Goal: pick, from 11 crystals of three elements, a crystal with an effective hole mass of 1.12 mₑ within 0.10 mₑ. The effective hole mass comes from PBEsol runs in VASP, one candidate at a time. The table below lists the minimum direct gap of each candidate from earlier calculations.

```
candidate         minimum direct gap (eV)
ZrGeO3 (Pnma)                        2.16
LuTaO4 (P2/c)                        4.27
CaMgO2 (R-3m)                        4.33
Zn3BeS4 (P-43m)                      2.77
NaTlCl3 (Fm-3m)                      1.22
Al5SbP4 (I-4)                        1.55
Ca2SiO4 (Pnma)                       4.36
Al2InP3 (Imm2)                       1.55
Y2Si2O7 (P2_1/m)                     5.30
Y2Se2O (Pnma)                        1.58
Lu3InN4 (I4/mmm)                     0.59
```

Earlier results show a trend within crystals of three elements. A larger minimum direct gap mostly comes with a larger effective hole mass, which points to the next candidate.

The first calculation, for Ca2SiO4, returns an effective hole mass of 3.57 mₑ. Above target. Next comes Al5SbP4, with a smaller minimum direct gap (1.55 eV), and the result is 0.33 mₑ. A straight line through the last two results puts the target at a minimum direct gap of about 2.24 eV. The closest remaining candidate is ZrGeO3, at 2.16 eV, and it gives 1.70 mₑ. The straight line through the two latest results hits the target near a minimum direct gap of 1.90 eV. Y2Se2O, at 1.58 eV, is the nearest remaining choice and returns 0.64 mₑ. The search ends without a match. The results so far and the search rule put the wanted crystal at a minimum direct gap between 1.58 eV and 2.16 eV, but no untried candidate falls in that range. The closest result belongs to Y2Se2O, at 0.64 mₑ.